### Finding the biaxial strain in the (10-10) plane that gives MoSiC2 (R3m) a set in-plane stress

We want the biaxial strain in the (10-10) plane at which the in-plane stress of MoSiC2 (R3m) reaches -10.94 GPa, within 1.00 GPa. PET-MAD-S 1.6 calculations in UPET answer this. The runs exist for -2.4, -1.2, +1.2 and +2.4 %, and for no other settings.

At -1.2 % the calculation gives -5.67 GPa.
Our current result is too high. Because more stretching needs more tensile stress, we choose -2.4 % next. That run gives -11.35 GPa.
The result is within the tolerance, so no further run is needed.